# Tuning the effective hole mass of BiSbAs2O10 (P-1) through the biaxial strain in the (100) plane

The question addressed by these PBE calculations in VASP is at which biaxial strain in the (100) plane the effective hole mass of BiSbAs2O10 (P-1) equals 2.62 mₑ, within a tolerance of 0.02 mₑ. Runs can be performed at -2, -1, 0, +1 and +2 %, and at no settings in between.

The first run, at −1 %, gives 2.42 mₑ. The value is below the target. Since one run alone does not indicate the direction, a second calculation follows at +1 %, yielding 2.62 mₑ. Since this falls within the tolerance, the search is finished.